### Picking out one of the crystals of two elements by its maximum zone-centre phonon frequency without LO shift

Which of 12 crystals of two elements has a maximum zone-centre phonon frequency without LO shift of 664.4 cm⁻¹, within 20.0 cm⁻¹? To find out, we calculate the maximum zone-centre phonon frequency without LO shift with revPBE in the unnamed plane-wave code, one candidate at a time.

To guide the search, we can use the mean atomic mass of each candidate, which is already known and given in the table.

```
candidate	structure	mean atomic mass (u)
MoP	WC type	63.5
NiRu	P4/mmm	79.9
HfO2	fluorite	70.2
Si3Sn	P-4m2	50.7
TaAu7	Im-3m	195.0
SnO2	P4_2/nmc	50.2
Ta2O5	Cmmm	63.1
TiO2	P4_2/mnm	26.6
CaSe	rock salt	59.5
HfO2	Pbca	70.2
MgTe	NiAs type	76.0
HfO2	P4_2/nmc	70.2
```

To choose among the candidates, we relied on a trend seen in earlier results for crystals of two elements: a higher mean atomic mass mostly goes with a lower maximum zone-centre phonon frequency without LO shift.

The calculation for MoP, the first candidate, gives 394.4 cm⁻¹. We need to bring the value up, so the next crystal should have a lower mean atomic mass. We pick TiO2 (26.6 u) and get 755.3 cm⁻¹. Drawing a straight line through the last two results, we expect the target near a mean atomic mass of 35.9 u. The closest remaining candidate is SnO2 (50.2 u), which yields 671.8 cm⁻¹. That matches the target of 664.4 cm⁻¹, and so this crystal is the one sought. The search took three runs in total.